Target: an isotopically pure lattice thermal conductivity at 300 K of 1.49 W/(m K), within 0.30 W/(m K). Candidates: 11 crystals that contain cadmium. Each is calculated with r2SCAN in the unnamed code, one at a time.

We already have the mean atomic mass for every candidate, as follows.

| candidate | structure | mean atomic mass (u) |
|---|---|---|
| Zn2CdSe3 | P3m1 | 80 |
| Cd2HgS3 | P3m1 | 87 |
| CdGeP2 | I-42d | 62 |
| Cd2HgSe3 | P3m1 | 110 |
| Cd2HgTe3 | P3m1 | 135 |
| BeCd5Te4Se2 | P3m1 | 103 |
| Cd5Te2Se2S | R3m | 101 |
| Cd3HgTe2Se2 | P3m1 | 119 |
| CdSe | wurtzite | 96 |
| Cd5Te4Se | R3m | 115 |
| MgZnCd2Se4 | Amm2 | 79 |

The choice is guided by earlier results for crystals that contain cadmium. In these, the isotopically pure lattice thermal conductivity at 300 K is mostly lower where the mean atomic mass is higher.

A first calculation on BeCd5Te4Se2 gives 3.24 W/(m K). To bring the value down, a crystal with a higher mean atomic mass is chosen. This is Cd2HgSe3 (110 u), which gives 1.61 W/(m K). This is the crystal sought. The search ends after two runs.